Searching crystals of 5 elements for a wanted band gap

Among 13 crystals of 5 elements, the task is to find one with a band gap of 2.67 eV, within 0.10 eV. Candidates were run with LDA in Quantum ESPRESSO, one by one.

For reference, here is the mean nearest-neighbour distance of every candidate, taken from previous calculations.

| candidate | mean nearest-neighbour distance (Å) |
|---|---|
| ZnAlCdAgS4 (I-4) | 2.3119 |
| NaZrNbPbO6 (F-43m) | 2.1492 |
| Ba2SrCaTi4O12 (I4/mmm) | 2.0858 |
| Zn3CdTe2SeS (P3m1) | 2.4722 |
| BaSrZnMoO6 (F-43m) | 2.0964 |
| BaYFeCuO5 (P4mm) | 2.0359 |
| Sr2ZrHfS2O4 (I4/m) | 2.3074 |
| CoPtRuMoSi8 (P2/m) | 2.3464 |
| BaSrZrTiO6 (Pmmm) | 2.1395 |
| Ca2MgCdSi4O12 (C2) | 1.7264 |
| BaNaZrNbO6 (F-43m) | 2.1619 |
| K2SnBiAsS6 (P3) | 2.5677 |
| ZrSiGeSnO8 (I-4m2) | 1.7516 |

Earlier data on crystals of 5 elements point the way here. Those with a larger mean nearest-neighbour distance mostly show a smaller band gap. Starting with Ca2MgCdSi4O12, the calculated band gap is 4.26 eV. Above the target, so the search turns to a larger mean nearest-neighbour distance. For BaYFeCuO5, with a mean nearest-neighbour distance of 2.0359 Å, the result is 0.00 eV. A linear estimate from the last two results points to a mean nearest-neighbour distance near 1.8419 Å. The closest remaining candidate is ZrSiGeSnO8, at 1.7516 Å, which yields 3.11 eV. Result: none. Judging by the results so far and the search rule, the mean nearest-neighbour distance of the wanted crystal should be between 1.7516 Å and 2.0359 Å. No candidate left to try has a mean nearest-neighbour distance in that range. The best result, 3.11 eV, belongs to ZrSiGeSnO8.